This search uses PBE in GPAW to find out at which share of Ru replaced by Re the lattice parameter a of RuSi (P2_13) comes to 4.7525 Å, within 0.0010 Å. For this, the options are 0, 6.25, 12.5 and 25 %, with nothing outside that list.

First up is 12.5 %, giving 4.7496 Å. The result falls short of the target. To see which way to go, a second run at 25 % follows, giving 4.7556 Å. The search ends without a match. The target of 4.7525 Å falls between the results for the neighbouring settings 12.5 % and 25 %, and both miss the tolerance. 12.5 % comes closest with 4.7496 Å. Interpolating linearly puts the target at roughly 18.5 %.